Screening barium-doped crystals for a given substitution energy

To find which of 11 barium-doped crystals has a substitution energy of 2.08 eV within 0.20 eV, we run r2SCAN calculations in the unnamed code, one candidate at a time.

For reference, the following table lists the change in volume per atom of each candidate, taken from earlier calculations.

```
candidate	crystal structure	defect	change in volume (%)
KPd2O3	R-3m	Ba-doped, cell of 48 atoms	0.5
KNbO3	Amm2	Ba-doped, cell of 30 atoms	-0.6
SrNb3O6	R3m	Ba-doped, cell of 70 atoms	0.4
Cs3RbF4	Pm-3m	Ba-doped, cell of 32 atoms	3.6
CaAl2Ni3	P6/mmm	Ba-doped, cell of 36 atoms	2.0
SrTe	rock salt	Ba-doped, cell of 32 atoms	1.1
La2O3	Ia-3	Ba-doped, cell of 40 atoms	1.2
YP	rock salt	Ba-doped, cell of 32 atoms	2.8
AcN	wurtzite	Ba-doped, cell of 36 atoms	-0.3
LaBC	I4mm	Ba-doped, cell of 24 atoms	2.3
LaTaO4	Cmc2_1	Ba-doped, cell of 24 atoms	1.9
```

Earlier results for barium-doped crystals show that those with a larger change in volume per atom mostly have a higher substitution energy, which helps guide the choice here.

Starting with Ba-doped La2O3, the calculation gives 4.58 eV.

With the result above the target, we try Ba-doped AcN, whose change in volume per atom of -0.3 % is smaller. Its result is 2.00 eV.

That makes it the crystal the search was after, and it ends after two runs.